Aim: find the biaxial strain in the (001) plane at which PbTiO3 (P4mm) has a minimum direct gap of 1.814 eV, within 0.020 eV. The runs use PBEsol in Quantum ESPRESSO. For reference, the available settings are 0, +0.75, +1.5 and +2.25 %, and no others.

The first run, at 0 %, gives 2.222 eV. As the opening run used the end-most setting and the result was too high, the search can only go one way from here. +0.75 % gave 2.046 eV.

By a linear estimate the target sits at about +1.74 %, so the next run is at the nearest available setting, +1.5 %. Result: 1.916 eV. Drawing a straight line through the last two points puts the target near +2.09 %. We run the nearest available setting, +2.25 %, and get 1.818 eV. This meets the target of 1.814 eV to within the tolerance, and the search ends.